Using VASP 6.6.1 with rVV10, we calculate the lattice parameter a of 12 crystals of space group P-4m2 one at a time until one comes within 0.04 Å of 4.34 Å. The candidates and their known mean atomic mass are as follows.

| candidate | mean atomic mass (u) |
|---|---|
| ZnCoS2 | 47.1 |
| Pb2SO | 115.6 |
| HfSnN2F2 | 60.5 |
| HfSiGe2 | 88.0 |
| CdCoSe2 | 82.3 |
| ZrHfN2F2 | 56.0 |
| ZnCoSe2 | 70.6 |
| TaW7 | 183.5 |
| ZnCoTe2 | 94.9 |
| GaAlAs2 | 61.6 |
| GaInP2 | 61.6 |
| SiGe2Sn | 73.0 |

Earlier results for crystals of space group P-4m2 show that those with a higher mean atomic mass mostly have a larger lattice parameter a, which helps guide the choice here.

We begin with ZnCoS2, whose lattice parameter a comes out as 3.96 Å.

With the result below the target, we try CdCoSe2, whose mean atomic mass of 82.3 u is higher. Its result is 4.34 Å.

So this crystal is the one sought, found in two runs.